Which of the crystals that contain aluminium reaches a chosen longitudinal speed of sound

Among 13 crystals that contain aluminium, we seek a longitudinal speed of sound of 7.3 km/s, allowing a deviation of 0.3 km/s. Calculations with PBEsol in VASP 6.6.1 proceed one candidate at a time.

The table below lists the mean nearest-neighbour distance for every candidate, taken from earlier calculations.

| candidate | structure | mean nearest-neighbour distance (Å) |
|---|---|---|
| AlIn3Sb4 | I-42m | 2.73 |
| AlGa2PN2 | P3m1 | 2.00 |
| Al2NiRh | P4/mmm | 2.51 |
| AlB2BiO6 | C2 | 1.48 |
| AlB2P3 | Imm2 | 2.03 |
| AlAgS2 | I-42d | 2.32 |
| MgZn2Al3Sb3Te3 | Cm | 2.65 |
| Sc2AlGaSe6 | R3 | 2.57 |
| AlB3P4 | P-43m | 2.05 |
| AlGaAg2Te4 | I-4 | 2.66 |
| Al2Si2O7 | Fd-3m | 1.81 |
| BeAl2SiAs4 | I-42m | 2.33 |
| Ti2AlCu | Pmmm | 2.60 |

The choice of the next candidate follows a trend seen in earlier results for crystals that contain aluminium: a larger mean nearest-neighbour distance mostly comes with a lower longitudinal speed of sound. The search starts with MgZn2Al3Sb3Te3. Its longitudinal speed of sound is 4.2 km/s. We are below the target and move to AlB3P4, whose mean nearest-neighbour distance of 2.05 Å is smaller. This gives 9.9 km/s. From a linear estimate through the last two points, the target requires a mean nearest-neighbour distance near 2.32 Å. The nearest remaining candidate is AlAgS2, at 2.32 Å, which gives 5.1 km/s. This search does not reach its target of 7.3 km/s. After three runs, the results and the guiding rule confine the mean nearest-neighbour distance of the wanted crystal to values between 2.05 Å and 2.32 Å, a range that no untried candidate occupies. The value nearest to it is 5.1 km/s, obtained for AlAgS2.